Finding a target density among crystals of four elements

We search 9 crystals of four elements for a density of 5.55 g/cm³, within 0.10 g/cm³, running PW91 in VASP 6.6.1 on a single candidate at each step.

Below, each candidate appears with its known mean atomic mass.

| candidate | structure | mean atomic mass (u) |
|---|---|---|
| TaNi6SiGe | P-6 | 70 |
| Sc2Al2InN5 | C2/m | 33 |
| ZrHfSiO6 | P3m1 | 44 |
| SrY2TiO6 | R32 | 41 |
| Zr2TaSbN4 | P-6m2 | 68 |
| VSnPbC | P3m1 | 97 |
| BaCaRu2O6 | Fm-3m | 48 |
| Sr2NbGaO6 | P4/mmm | 43 |
| ZrTiPb2O6 | R3m | 65 |

Earlier results for crystals of four elements show that those with a higher mean atomic mass mostly have a higher density. This guides the choice of the next candidate. We start with SrY2TiO6, which gives 4.49 g/cm³. This is too low, so the next candidate has a higher mean atomic mass: BaCaRu2O6, at 48 u. It gives 6.29 g/cm³. A straight line through the last two results puts the target at a mean atomic mass of about 45 u. Of the remaining candidates, ZrHfSiO6 comes nearest (44 u) and gives 7.19 g/cm³. The result for ZrHfSiO6 increases the distance to the target, against expectation from its mean atomic mass. The search proceeds with other candidates. Since the value is too high, the next choice is Sr2NbGaO6, with a lower mean atomic mass of 43 u. The calculation returns 5.55 g/cm³. This meets the target of 5.55 g/cm³, and the search stops after four runs.